Finding the right substitution energy among cadmium-doped crystals

Goal: find which of 10 cadmium-doped crystals has a substitution energy of 7.7 eV, within 0.1 eV. We calculate the substitution energy one candidate at a time with PET-OMAD-S in UPET 0.3.1.

From earlier calculations we already know the distance to the site's neighbours for every candidate. Here they are:

\begin{tabular}{lrrr}
\hline
candidate & crystal structure & defect & mean distance to neighbours (Å) \\
\hline
Ga3Sb2As & P3m1 & Cd-doped, cell of 24 atoms & 2.684 \\
LiBC & P6\_3/mmc & Cd-doped, cell of 54 atoms & 2.082 \\
LiScSn & half-Heusler & Cd-doped, cell of 24 atoms & 2.832 \\
Ag3AsSe4 & I-42m & Cd-doped, cell of 32 atoms & 2.643 \\
GeSb2Te4 & R-3m & Cd-doped, cell of 28 atoms & 3.001 \\
AlGa2Sb3 & P3m1 & Cd-doped, cell of 36 atoms & 2.756 \\
ZnCu2GeTe4 & I-4 & Cd-doped, cell of 32 atoms & 2.767 \\
InAs & zinc blende & Cd-doped, cell of 32 atoms & 2.619 \\
In & fcc & Cd-doped, cell of 27 atoms & 3.279 \\
RuBiO3 & R3c & Cd-doped, cell of 30 atoms & 2.457 \\
\hline
\end{tabular}

In earlier results for cadmium-doped crystals, those with a larger distance to the site's neighbours mostly showed a lower substitution energy. So we lean on the distance to the site's neighbours when choosing.

1. Starting with Cd-doped Ag3AsSe4: −0.8 eV.
2. Too low, so we chose Cd-doped LiBC, with a smaller distance to the site's neighbours of 2.082 Å. It gives 7.7 eV.

That matches 7.7 eV within the tolerance, so this is our crystal.